At which biaxial strain in the (111) plane does the minimum direct gap of CaMgGe (half-Heusler) come to 1.705 eV, within 0.010 eV? Calculations with HSE06@PBE in GPAW 26.7.0 answer this. Before these calculations, the structures were relaxed with PBEsol. Calculations can be run only at the following settings: -3, -2, -1 and 0 %.

Starting at 0 %, the calculation gives 1.775 eV.

The starting setting sat at the edge of what is available, and the value it produced is too high. That leaves only settings on one side. Running −2 % next gives 1.673 eV.

A linear estimate from the last two runs puts the target at about −1.4 %. We run the nearest available setting, −1 %, and get 1.725 eV.

Between −2 % and −1 %, two adjacent settings, the result passes through 1.705 eV, yet neither setting lands within the tolerance. The closest result is 1.725 eV, from −1 %. A linear estimate places 1.705 eV at roughly −1.4 %.